Matching a target density within crystals that contain silicon

Which of 15 crystals that contain silicon has a density of 3.2 g/cm³, within 0.4 g/cm³? The density is calculated with PET-OMat-S in UPET 0.3.1, one candidate at a time. The search is guided by the mean atomic mass, which is known for all candidates:

```
candidate    structure  mean atomic mass (u)
Ti2NiSi3          C222                 39.78
Si3Ge2SnN8          C2                 32.88
NbSi2             Fddd                 49.69
Pt2SiGe             Pm                122.72
Co2Pt2SiGe3         Pm                 94.25
CoNi2RuSi8        Cmmm                 41.84
Zr3Ru2WSi3        Amm2                 82.66
Si5Sn7            P3m1                 80.95
Ca2SiO4           Pnma                 24.61
Si3SnPbC3           Cm                 55.77
Ru2ReSi        Heusler                104.11
Mg4SiGe           R-3m                 32.99
Si4Ge3Sn          Fmm2                 56.12
TaNbSi2           R-3m                 82.51
VMoSiGe3            Cm                 65.48
```

The choice is guided by a trend seen in earlier results for crystals that contain silicon: where the mean atomic mass is higher, the density is mostly higher. The first candidate is Ru2ReSi. Its density comes out as 12.4 g/cm³. Since the value exceeds the target, we turn to a crystal with a lower mean atomic mass, Ca2SiO4 (24.61 u). Its result is 2.9 g/cm³. Since this value is within the tolerance of the target, the crystal is the one sought, found after two runs.